# What biaxial strain in the (001) plane gives Ba2Sr2RuMoO8 (Amm2) the density we are after

The aim was a density of 5.900 g/cm³ for Ba2Sr2RuMoO8 (Amm2), within 0.010 g/cm³, by adjusting the biaxial strain in the (001) plane. All runs were SevenNet-l3i5 calculations in SevenNet 0.13.0. I should mention that I'm limited to -2, -1, 0, +1 and +2 %, and runs at any other setting aren't possible.

A first calculation at 0 % came out at 5.979 g/cm³. So far the value had come out too high. As stretching a crystal usually lowers its density, the sensible next step was +1 %, and that run gave 5.906 g/cm³. That falls within the tolerance, so no further runs were needed.